A screen of crystals that contain aluminium for a chosen minimum direct gap

Among 12 crystals that contain aluminium, we look for a minimum direct gap of 3.416 eV, give or take 0.100 eV. The candidates are calculated one after another using r2SCAN in VASP. For every candidate, the mean atomic mass is already known and listed here.

| candidate | mean atomic mass (u) |
|---|---|
| YAl3InN5 (Imm2) | 35.47 |
| Al3GaFe2 (C2) | 43.73 |
| AlAgS2 (Amm2) | 49.74 |
| AlGaCu2Se4 (I-4) | 67.46 |
| Y3AlN4 (Pm) | 43.72 |
| AlB2N3 (P-4m2) | 15.10 |
| LaAlInN3 (P3m1) | 53.79 |
| AlB2As3 (I-4m2) | 45.56 |
| Al4Sb3As (P-43m) | 68.52 |
| Al3GaP4 (Cm) | 34.32 |
| LaAlO3 (P6_3/mmc) | 42.78 |
| AlB2N3 (Cmc2_1) | 15.10 |

Earlier results give us a hint for crystals that contain aluminium. Those whose mean atomic mass is higher mostly have a minimum direct gap that is smaller, so we pick candidates with that in mind. The search begins with LaAlO3, which gives 4.034 eV. We need to come down, so we try a higher mean atomic mass: AlAgS2 at 49.74 u, which gives 0.584 eV. A straight line through the last two results puts the target at a mean atomic mass of about 44.03 u. Of the crystals left, Al3GaFe2 comes nearest, at 43.73 u, and gives 0.709 eV. Too low. We move to Y3AlN4, whose mean atomic mass is lower at 43.72 u, and get 2.213 eV. After four runs, the search ends without a match. Judging by the results so far and the rule that guided the search, the crystal we want should have a mean atomic mass between 42.78 u and 43.72 u, but none of the untried candidates falls in that range. The closest result came from LaAlO3, at 4.034 eV.